This record asks which of 10 crystals of space group Pnnm has a bulk modulus of 160.01 GPa, to within 5.00 GPa. The bulk modulus is calculated for one candidate at a time with PET-OMAD-S in UPET.

Previous calculations supply the mean nearest-neighbour distance of each candidate, shown in the table that follows.

| candidate | mean nearest-neighbour distance (Å) |
|---|---|
| OsAs2 | 2.443 |
| CaF2 | 2.241 |
| FeS2 | 2.193 |
| RuSb2 | 2.617 |
| FeSe2 | 2.327 |
| CaBr2 | 2.867 |
| FeAs2 | 2.333 |
| MgCl2 | 2.476 |
| LiAgS2 | 2.435 |
| RuSe2 | 2.437 |

Earlier work on crystals of space group Pnnm suggests that their mean nearest-neighbour distances and bulk moduli mostly move in opposite directions, a larger mean nearest-neighbour distance going with a lower bulk modulus. That guided the selection here.

The search begins with FeSe2, whose bulk modulus comes out at 126.71 GPa. To bring the value up, a candidate with a smaller mean nearest-neighbour distance is needed. FeS2, whose mean nearest-neighbour distance is 2.193 Å, gives 163.18 GPa. The result for FeS2, 163.18 GPa, satisfies the target, and the search ends after two runs.